Aim: to find the thickness of a film with (100) faces at which the minimum direct gap of SnO2 (rutile) reaches 3.158 eV, within 0.020 eV. Method: HSE06 calculations in VASP 6.6.1. No relaxation was performed at this stage. The structures had already been relaxed with PBE. No setting other than 4.8, 7.2, 9.7 and 12.1 Å can be used in the runs.

An initial run at 4.8 Å returns 3.319 eV.

The first run used an end setting of the range and its result was too high, so only settings on one side remain. The next is 7.2 Å, which gives 3.151 eV.

This meets the target of 3.158 eV within the tolerance, and the search stops here.